### Searching crystals that contain tantalum for a given elastic constant C11

Here the question is which of 13 crystals that contain tantalum has an elastic constant C11 of 449 GPa, within 10 GPa. To answer it, I calculate the elastic constant C11 with PET-OMat-S in UPET, one crystal at a time.

The following table lists the formation energy for every candidate, as known from earlier calculations.

| candidate | structure | formation energy (eV/atom) |
|---|---|---|
| Ti4TaN5 | P-6m2 | -1.442 |
| Ta6ZnNi | Pm-3 | -0.018 |
| TaN | P-62m | -1.188 |
| Ta3WN4 | P-6m2 | -0.967 |
| TaVMoC2 | R3m | -0.432 |
| Hf2TaC3 | P-3m1 | -0.924 |
| TaAgIr2 | Heusler | -0.169 |
| TiTaW2 | P4/mmm | -0.004 |
| TiTaCu2 | P4/mmm | 0.055 |
| Ta2NbMoP4 | P3m1 | -0.864 |
| TaNbCo12Mo2 | P-6m2 | -0.138 |
| Ta3Co3SiGe2 | P-6 | -0.428 |
| Zr3TaC4 | Pm-3m | -0.863 |

For crystals that contain tantalum, earlier results suggest that the elastic constant C11 is mostly lower where the formation energy is higher. I let this guide the search.

1. I start with TaAgIr2, whose elastic constant C11 comes out as 220 GPa.
2. The value falls short of the target, so I move to Ta3WN4, whose formation energy of -0.967 eV/atom is lower. The calculation gives 629 GPa.
3. To bring the value down, I go to a crystal with a higher formation energy: Ta3Co3SiGe2 (-0.428 eV/atom). It gives 302 GPa.
4. Too low, so the next candidate should have a lower formation energy. I pick Hf2TaC3, with -0.924 eV/atom, which gives 494 GPa.
5. The linear estimate from the last two results is a formation energy of about -0.808 eV/atom. Among the remaining crystals, Zr3TaC4 with -0.863 eV/atom is nearest, and its result is 507 GPa.
6. I expected Zr3TaC4 to come closer, but its result moved away from the target. The formation energy is clearly not all that counts, so I continue. Since the value is too high, I choose a crystal with a higher formation energy, namely TaVMoC2 at -0.432 eV/atom. Its result is 447 GPa.

With this crystal I have found the one with 449 GPa, after six runs in all.